The effective electron mass of BiSBr (Pnma) is to be brought to 0.397 mₑ, with a tolerance of 0.005 mₑ, by varying the biaxial strain in the (100) plane. All values are obtained from PBE+D3(BJ) calculations in VASP 6.6.1. Calculations can be carried out at the following settings only: -3, 0, +1.5 and +3 %.

At 0 %, the calculation yields 0.381 mₑ. This is too low, and from a single run the direction of the next step cannot be known. A second run is therefore made at +3 %, giving 0.411 mₑ. A straight-line estimate from the last two runs gives approximately +1.6 %. The nearest possible setting, +1.5 %, is taken, and a value of 0.396 mₑ results. The required value, 0.397 mₑ, is reproduced within the tolerance, and the search is concluded.